### Setting the volume per atom of MnRh (CsCl type) by biaxial strain in the (001) plane

At which biaxial strain in the (001) plane does the volume per atom of MnRh (CsCl type) reach 14.34 Å³, within 0.02 Å³? MACE-MPA-0 calculations in MACE 0.3.16 answer this. Only the settings -2, -1, 0, +1 and +2 % can be computed.

Run one, at 0 %: 14.15 Å³. The value so far is too low. Since stretching a crystal usually gives it more volume, the next run uses +1 %, which gives 14.27 Å³.

By a linear estimate the target lies at about +1.6 %. The run at +2 %, the nearest setting, gives 14.39 Å³. The search ends without a match. The neighbouring settings +1 % and +2 % give results on either side of 14.34 Å³, both outside the tolerance. +2 % comes closest, with 14.39 Å³. Linear interpolation puts the target at about +1.6 %.